Goal: among 8 films with (11-20) faces that contain arsenic, find one with an electron affinity of 4.250 eV (tolerance 0.030 eV). Each candidate is calculated separately in SIESTA at the WC level. Relaxation of the structures was done separately, with PBE, before the runs listed here. The table below gives the band gap of the candidates as found in earlier calculations.

```
candidate           crystal structure    film  band gap (eV)
GaAlAs2(11-20)                    R3m  10.2 Å            0.8
AlBSbAs(11-20)                    R3m   3.9 Å            1.2
AlInBAs3(11-20)                  P3m1   5.9 Å            0.3
ZnGeAsP(11-20)                    R3m   4.0 Å            1.1
AgBiAsI(11-20)                   P3m1   4.3 Å            1.2
Ga2AsP(11-20)                     R3m   4.0 Å            1.8
Al2In3As2P3(11-20)                R3m   6.2 Å            0.6
Ga2InAs3(11-20)                  P3m1   6.3 Å            0.4
```

For films with (11-20) faces that contain arsenic, earlier results link a larger band gap with a smaller electron affinity in most cases. Candidates are picked with this in mind.

Beginning with Ga2AsP(11-20) gives 3.554 eV. To bring the value up, GaAlAs2(11-20) is chosen (band gap 0.8 eV, smaller). Result: 4.268 eV. This crystal fits the target, and the search ends after two runs.